Using r2SCAN in VASP, we look for the thickness of a film with (11-20) faces at which the ionisation energy of GaInBiAs (R3m) equals 4.873 eV to within 0.020 eV. The crystal structures had been relaxed with PBEsol before these calculations. Keep in mind that calculations are available only at 4.4, 6.6, 8.8 and 11 Å, so the answer has to be one of these settings.

Starting at 11 Å, we find 4.554 eV. A value that is too low at an extreme setting leaves only one direction open. Accordingly, 6.6 Å was examined next, and it gave 4.616 eV.

We moved in the right direction but fell short, so the next run is at 4.4 Å, further on. It gives 4.869 eV. That is within the tolerance, which ends the search after three runs.